Task: among 11 crystals that contain platinum, find one whose maximum instantaneous d-shell moment is 3.8 μB, within 0.1 μB. The maximum instantaneous d-shell moment comes from PBEsol+DMFT calculations in w2dynamics, done one at a time. Relaxation of the structures was done earlier, using r2SCAN. The DMFT results are for the paramagnetic state at 600 K.

For each candidate, the maximum lasting d-shell moment is already known from previous calculations. The table lists these values.

| candidate | structure | max. lasting moment of a d shell (μB) |
|---|---|---|
| Fe2PtSi | F-43m | 2.549 |
| Co2NiPt12 | I4/m | 1.679 |
| Co2Ni4Pt3 | C2/m | 1.327 |
| MgNbPt2 | P4/mmm | 0.100 |
| V2Zn5Pt | C222 | 2.309 |
| MnCo5Pt2 | I4/mmm | 3.603 |
| PdPt3Te3Se5 | R3 | 0.038 |
| CoPtSiGe | Pmn2_1 | 0.090 |
| PtMo3 | Pm-3n | 0.136 |
| Fe3Pt | Cu3Au type | 2.264 |
| Ti2Co3Pt2Ir | C2/m | 0.534 |

The search relies on a trend seen in earlier results for crystals that contain platinum. Those with a larger maximum lasting d-shell moment mostly have a larger maximum instantaneous d-shell moment.

First comes Fe2PtSi, with a maximum instantaneous d-shell moment of 2.7 μB. The value lies below the target, so the next candidate needs a larger maximum lasting d-shell moment. MnCo5Pt2, with 3.603 μB, gives 3.8 μB. This crystal is the one that was looked for, and the search ends after two runs.